Calculations with PBEsol, performed in the unnamed plane-wave code, are used to locate the pressure at which Ba2LaTaO6 (C2/m) has a lattice parameter a of 10.32 Å, within 0.01 Å. Calculations are available only at the following settings: 0, 2.5, 5 and 10 GPa.

At 0 GPa, the starting point, the calculation returns 10.44 Å.
It is well established that pressure usually shortens the lattice parameters. As the current result was too high, the setting 2.5 GPa was the sensible next choice, and it returned 10.38 Å.
On a linear estimate from the last two runs, the target lies near 5.0 GPa. The nearest setting on offer is 5 GPa, with a result of 10.32 Å.
The result falls within the tolerance, which concludes the search.